## Screening point defects in crystals that contain aluminium by substitution energy

One of 11 point defects in crystals that contain aluminium is to be found whose substitution energy is 4.298 eV, to within 0.200 eV. MACE-MPA-0 calculations in MACE treat one candidate at a time. Table: change in volume per atom for each candidate, from earlier calculations.

| candidate | crystal structure | defect | change in volume (%) |
|---|---|---|---|
| Ti3Al | P6_3/mmc | Mg-doped, −2.25% biaxial strain in the (0001) plane, cell of 24 atoms | 0.28 |
| TiAl4Cu | P4/nmm | Zr-doped, cell of 24 atoms | 1.36 |
| Al3In2AsP4 | R3m | Ge-doped, cell of 40 atoms | -0.97 |
| AlCuSi2N4 | I-4 | In-doped, cell of 32 atoms | 2.75 |
| CaLaAlO4 | I4mm | Zn-doped, cell of 35 atoms | 2.25 |
| MgAlInSe4 | I-4 | Si-doped, cell of 56 atoms | -0.56 |
| AlGa2InO6 | R3 | Zn-doped, cell of 40 atoms | -0.96 |
| Al3GaO6 | R3 | Ge-doped, cell of 40 atoms | 0.09 |
| Al2CoNi3 | P4mm | Si-doped, cell of 24 atoms | -1.06 |
| Al4Ga4As5P3 | Pm | S-doped, cell of 32 atoms | -0.45 |
| AlGaO3 | Cm | Cl-doped, cell of 30 atoms | 3.67 |

In earlier results for point defects in crystals that contain aluminium, changes in volume per atom and substitution energies mostly rise together. A larger change in volume per atom thus suggests a higher substitution energy. The search starts with Si-doped Al2CoNi3, which gives -0.371 eV. The value falls short of the target, so the choice moves to a larger change in volume per atom. Cl-doped AlGaO3 (3.67 %) gives 4.221 eV. That is the crystal we were looking for, found after two runs.